Selection of a crystal by electron affinity among films with (11-20) faces

Which of 12 films with (11-20) faces has an electron affinity of 2.49 eV within 0.09 eV? Candidates are calculated one after the other with LAK in VASP 6.6.1. The calculations were performed on structures previously relaxed with PBEsol. Values of band gap for each candidate, from earlier calculations, are listed below.

| candidate | crystal structure | film | band gap (eV) |
|---|---|---|---|
| InAlN2(11-20) | R3m | 9.9 Å | 1.382 |
| Na2BiSbS4(11-20) | – | 8 Å, Sb at the surface | 2.205 |
| AlIn4P5(11-20) | R3m | 8.2 Å | 1.889 |
| CdPbTeSe(11-20) | P3m1 | 6.9 Å | 1.902 |
| ZnCdTeSe(11-20) | P3m1 | 6.4 Å | 2.298 |
| AlSb(11-20) | – | 11 Å, Sb at the surface | 1.506 |
| BeSiP2(11-20) | – | 11 Å, P at the surface | 0.550 |
| B2PN(11-20) | R3m | 8.7 Å | 0.702 |
| Mg2ZnCdS4(11-20) | R-3m | 7.4 Å | 1.666 |
| Si3Sn(11-20) | P3m1 | 4.0 Å, H-capped | 3.263 |
| InN(11-20) | wurtzite | 8.8 Å | 0.722 |
| ScN(11-20) | P6_3/mmc | 9.2 Å | 1.208 |

Earlier results for films with (11-20) faces show that those with a larger band gap mostly have a smaller electron affinity. This guides the choice of candidates.

The first candidate is CdPbTeSe(11-20). Its electron affinity comes out as 3.23 eV.

Above target. Next is ZnCdTeSe(11-20), with a larger band gap (2.298 eV). Result: 3.44 eV.

With ZnCdTeSe(11-20) the deviation increased, against the expected trend. The band gap alone does not account for the result, so further runs follow. Since the value is above the target, Si3Sn(11-20) is chosen next for its larger band gap of 3.263 eV. It yields 2.47 eV.

With this result the target of 2.49 eV is met. This is the crystal sought.